Which biaxial strain in the (001) plane gives KCdSb (P4/nmm) a volume per atom of 31.17 Å³, within 0.08 Å³? Runs with r2SCAN in VASP 6.6.1 settle it. Runs are possible only at the following settings: -3, -2, -1 and 0 %.

A run at -2 % yields 31.36 Å³. The value so far is too high. Since stretching a crystal usually gives it more volume, the next setting is -3 %. It gives 30.96 Å³. Between -3 % and -2 % the result crosses 31.17 Å³, yet neither setting lands within the tolerance. No setting in between is available. The nearest result is 31.36 Å³, from -2 %. Interpolating linearly gives about -2.5 %.